# Searching films with (11-20) faces for a target surface energy

Which of these 12 films with (11-20) faces comes to a surface energy of 1.060 J/m², within 0.060 J/m²? Each is calculated in turn with PET-OMat-S using UPET 0.3.1. The candidates and their mean nearest-neighbour distances, as found in earlier calculations, are these:

```
candidate            crystal structure    film  mean nearest-neighbour distance (Å)
TaSi2C3(11-20)                    P3m1   4.2 Å                               1.7656
InAgS2(11-20)                     P3m1   8.2 Å                               2.4595
Al3Ga2Sb2As3(11-20)                R3m   4.2 Å                               2.4944
AlB4As5(11-20)                     R3m   7.0 Å                               2.0872
PdPtSi4(11-20)                    R-3m   6.5 Å                               2.5007
SrCuSb(11-20)                 P6_3/mmc   6.7 Å                               2.7782
Ca3Se2S(11-20)                   P-6m2  10.2 Å                               2.8181
In2SbP(11-20)                     P3m1   4.4 Å                               2.5999
MgNiO2(11-20)                     R-3m   7.4 Å                               2.0499
NaCoO2(11-20)                     R-3m   4.3 Å                               1.9668
LaCuO2(11-20)                     R-3m   5.8 Å                               1.9308
NbWSi2C4(11-20)                   P3m1   7.8 Å                               1.9129
```

For films with (11-20) faces, previous calculations show a trend: as the mean nearest-neighbour distance rises, the surface energy mostly falls. A larger mean nearest-neighbour distance therefore suggests a lower surface energy.

For In2SbP(11-20), calculated first, the result is 0.290 J/m².

The last value is too low. A smaller mean nearest-neighbour distance points to AlB4As5(11-20), at 2.0872 Å, which gives 0.932 J/m².

Based on a straight line through the last two values, the target lies at a mean nearest-neighbour distance of approximately 1.9850 Å. The closest candidate not yet calculated is NaCoO2(11-20), at 1.9668 Å, and its result is 1.022 J/m².

That settles the search: this crystal is the one wanted.